The aim is to find the shear strain ε_xz at which ZnSiP2 (chalcopyrite) has a shortest interatomic distance of 2.266 Å (within 0.001 Å), using PBE calculations carried out with the unnamed plane-wave code. Only the settings 0, +0.4, +0.8, +1.2, +1.6 and +2 % were accessible in the calculations.

A value of 2.263 Å is obtained in the first run, at +1.2 %. Because the value is too low and one point alone gives no direction, the next run is placed at 0 %. It yields 2.272 Å. The linear estimate based on the last two runs is about +0.80 %. Running at the nearest available setting, +0.8 %, yields 2.266 Å. This lies within the tolerance, so the search ends here.